Among 11 crystals of space group Pmn2_1 that contain germanium, I searched for one with a mean nearest-neighbour distance of 2.64 Å, within 0.03 Å. The calculations used PBE in VASP 6.6.1, one candidate per run.

Below is the mean atomic mass of each candidate, known before the search.

```
candidate   mean atomic mass (u)
TiPtSiGe                   85.92
Pt2SiGe                   122.72
ZrGeO4                     37.98
ZrNiGe2                    73.79
TiGeO4                     30.75
Pt2GePb                   167.50
AuPdGe2                   112.16
Si2GeC                     35.20
Y2Ru2SiGe                  80.11
HfGeO4                     52.52
Ti2Co2SiGe                 52.39
```

Earlier results tell us something about crystals of space group Pmn2_1 that contain germanium. When the mean atomic mass is higher, the mean nearest-neighbour distance is mostly larger too. I relied on that.

The first candidate is ZrNiGe2. Its mean nearest-neighbour distance comes out as 2.51 Å.

The value is too low. Next came Y2Ru2SiGe, with a higher mean atomic mass of 80.11 u. That gives 2.64 Å.

This is the one. The search among the crystals stops here.